Which pressure gives Na3PS4 (P-42_1c) a lattice parameter a of 6.480 Å, within 0.010 Å? To find out, we ran LDA calculations in VASP at several settings. Only the settings 0, 1.5, 3 and 6 GPa were available for the runs.

The first run, at 0 GPa, gives 6.762 Å. Because pressure usually shortens the lattice parameters, a result that is too high tells us which side of the range to try next. We therefore choose 1.5 GPa and obtain 6.668 Å.

The direction was right and the step too short. A run further on, at 3 GPa, gives 6.592 Å. Drawing a straight line through the two most recent points gives roughly 5.2 GPa for the target. The closest setting we can use is 6 GPa, and it yields 6.474 Å. This lies within the tolerance, which completes the search.